At what thickness of a film with (11-20) faces does the band gap of CdPbTeSe (P3m1) come to 1.54 eV, within 0.04 eV? To find out, we ran PBEsol calculations in GPAW 26.7.0 at several settings. The calculations can only be carried out at 4.6, 6.9, 9.2 and 11.6 Å, so the answer has to come from among these settings.

Starting from 9.2 Å, the result is 1.30 eV. Because the result is too low and the trend is not yet known, a second calculation follows at 6.9 Å, with 1.55 eV. This is within the tolerance, so 6.9 Å is the answer, with a value of 1.55 eV.